The aim is to find the strain along [010] under uniaxial stress at which the density of states near the Fermi level of TiPd (Pmma) reaches 1.422 states/eV per atom, within 0.010 states/eV per atom. This is determined by calculations with revPBE in FLEUR. The geometries used here had been relaxed with PBE. Runs can be performed at 0, +1.5, +3 and +4.5 %, and at no other setting.

Run 1 is made at 0 % and gives 1.203 states/eV per atom.

The first run used the extreme setting at one end of the available range, and its value was already too low. Only settings on one side of it could therefore raise the value, and the next run used +3 %, which gave 1.349 states/eV per atom.

From a straight line through the two latest runs, the target lies at about +4.5 %. The nearest setting available is +4.5 %. It gives 1.426 states/eV per atom.

The result agrees with the target of 1.422 states/eV per atom within the tolerance, so no further runs were made.